**Finding a crystal with a target density among crystals of space group P4/mmm**

Among 10 crystals of space group P4/mmm, we look for one whose density comes to 6.4 g/cm³, with a tolerance of 0.2 g/cm³. We compute the density candidate by candidate, using HSE06 in VASP. Before the search, we collect the known mean atomic mass of every candidate in a table.

| candidate | mean atomic mass (u) |
|---|---|
| KMg4As2P | 39.64 |
| NaMg4As2P | 37.63 |
| YMgNO | 35.80 |
| PtRu | 148.07 |
| NaSr2AuO4 | 57.40 |
| RbMg4As2P | 45.44 |
| BaCaSn2O6 | 51.08 |
| CeSnO4 | 53.80 |
| ScAlN2 | 24.99 |
| CsMg4As2P | 51.37 |

The choice follows a trend from earlier results. In crystals of space group P4/mmm, the density is mostly higher when the mean atomic mass is higher.

For the first candidate, KMg4As2P, we obtain 2.7 g/cm³. To raise the result, we look for a crystal with a higher mean atomic mass. NaSr2AuO4, at 57.40 u, gives 6.4 g/cm³. That is close enough to 6.4 g/cm³, and the search ends with this crystal.